Finding the biaxial strain in the (11-20) plane that gives VInC2 (R3m) a chosen minimum direct gap

At which biaxial strain in the (11-20) plane does the minimum direct gap of VInC2 (R3m) come to 1.191 eV, within 0.006 eV? We answer this with PBE calculations in VASP. All structures had been relaxed with PBEsol before this step. Only the following settings can be computed: 0, +1.5, +3 and +4.5 %.

The search begins at 0 %. This gives 1.204 eV. An extreme setting was tried first. The value there is too high. Only one direction is left open. Setting +1.5 % is run next. It yields 1.190 eV. The result is close enough to 1.191 eV. No further run is needed.